Among 9 crystals of space group Cmc2_1, we look for one with an effective hole mass of 2.173 mₑ within 0.050 mₑ. The effective hole mass is calculated for one candidate at a time with LDA in CP2K 2026.2. The structures were not relaxed with the method used here but with PBEsol. The band gap of each candidate is known from earlier calculations. The values are listed below.

```json
[
  {"candidate": "Ti3N2O3", "band gap (eV)": 1.710},
  {"candidate": "Ge3N2O3", "band gap (eV)": 1.230},
  {"candidate": "AlB2N3", "band gap (eV)": 4.945},
  {"candidate": "Si2N2O", "band gap (eV)": 5.666},
  {"candidate": "Sc2AlN3", "band gap (eV)": 0.685},
  {"candidate": "Al2InN3", "band gap (eV)": 2.340},
  {"candidate": "Ge2N2O", "band gap (eV)": 2.708},
  {"candidate": "Zr3N2O3", "band gap (eV)": 2.729},
  {"candidate": "Ga2InN3", "band gap (eV)": 1.020}
]
```

Among crystals of space group Cmc2_1, a larger band gap mostly goes with a larger effective hole mass. This is known from earlier results. We use it to choose the next candidate.

Candidate 1 is Al2InN3. Its effective hole mass is 0.570 mₑ. This result is too low, so the next candidate should have a larger band gap. It is Si2N2O, with a band gap of 5.666 eV, and gives 2.174 mₑ. This value is within the tolerance. The search ends with this crystal, after two runs.